### BaLiAs (P-6m2): steering its density with the biaxial strain in the (0001) plane

Which biaxial strain in the (0001) plane brings the density of BaLiAs (P-6m2) to 4.12 g/cm³, give or take 0.02 g/cm³? Runs with RPBE in SIESTA settle it. The available runs cover -2.4, -1.2, 0, +1.2 and +2.4 % and nothing in between.

Starting from 0 %, the calculation gives 4.21 g/cm³.

So far the result is too high, and stretching a crystal usually lowers its density. That points the search toward +1.2 %, where the value becomes 4.12 g/cm³.

The value meets the target of 4.12 g/cm³ within the tolerance. The search is complete after two runs.